Screening crystals of three elements by effective hole mass

The task was to find, among 13 crystals of three elements, one whose effective hole mass was 1.1 mₑ within 0.1 mₑ. Candidates were calculated one at a time with PW91 in GPAW.

The table below lists the band gap of each candidate from earlier calculations.

| candidate | structure | band gap (eV) |
|---|---|---|
| YGaO3 | R-3c | 3.572 |
| GaInP2 | R3m | 0.503 |
| Mg6As3P | R-3m | 0.565 |
| HfSiC2 | P3m1 | 0.898 |
| HfSiO4 | Cmmm | 1.799 |
| Mg6AsP3 | R-3m | 0.589 |
| SrPbF4 | R-3m | 4.615 |
| CsPbBr3 | cubic perovskite | 1.717 |
| Ga3As2P | I-4m2 | 0.511 |
| GaBP2 | P3m1 | 0.344 |
| Al2AsP | R3m | 1.426 |
| CaPdBr6 | R-3 | 0.712 |
| ZrSiC2 | P6_3mc | 0.737 |

Among crystals of three elements, earlier results had shown that the effective hole mass was mostly larger where the band gap was larger. We used this to pick candidates.

1. We started with CsPbBr3, which gave 0.2 mₑ.
2. The value fell short of the target, so we moved to a larger band gap and took YGaO3 (3.572 eV), which gave 1.1 mₑ.

With this result the crystal was identified, and the search was complete.